### Picking one of the films with (110) faces by its ionisation energy

To find which of 11 films with (110) faces had an ionisation energy of 2.8 eV (tolerance 0.1 eV), I calculated the ionisation energy candidate by candidate using SIESTA 5.4.2 with WC. The crystal structures had been relaxed with PBE before these calculations. I started from the band gap values that earlier calculations had produced for the candidates:

```
candidate,crystal structure,film,band gap (eV)
HfSnS4(110),I4_1/a,8.8 Å,0.9
SiGeSn2(110),Imm2,"4.1 Å, H-capped",2.4
Ba2ZnMoO6(110),Fm-3m,11.6 Å,1.9
HfReTe2S2(110),Imm2,5.3 Å,0.5
AlP(110),zinc blende,9.7 Å,0.9
CaMgGe(110),half-Heusler,4.8 Å,0.8
PbSe(110),rock salt,8.8 Å,1.1
Y2Si2SeO6(110),–,"11 Å, Se at the surface",3.9
Y2Si2SO6(110),–,"11 Å, S at the surface",4.2
SiSe2(110),I-42d,8.5 Å,1.9
Y2Si2O7(110),–,"11 Å, O at the surface",4.3
```

For films with (110) faces, a larger band gap had mostly gone with a higher ionisation energy in earlier results. I chose candidates with that in mind. My first pick was SiGeSn2(110), with a result of 5.6 eV. That was too high, so I took a crystal with a smaller band gap next: CaMgGe(110), with a band gap of 0.8 eV. It gave 2.8 eV. Since that was close enough to 2.8 eV, this crystal was the one sought.